For Si2GeSn (R3m), I want to know at which biaxial strain in the (10-10) plane the in-plane stress equals 3.540 GPa to within 0.400 GPa. I run tblite with GFN1-xTB at a series of settings to find out. For this question I am limited to the settings -3, -1.5, +1.5 and +3 %, and I cannot place runs between them.

At -1.5 % I get -1.986 GPa. The value so far was too low. Since more stretching needs more tensile stress, I moved to +1.5 %, on the side this points to, and obtained 1.897 GPa. A straight line through the last two runs reaches the target at about +2.8 %. The nearest available setting is +3 %, which gives 3.620 GPa. That is close enough to the target of 3.540 GPa, and the search ends here.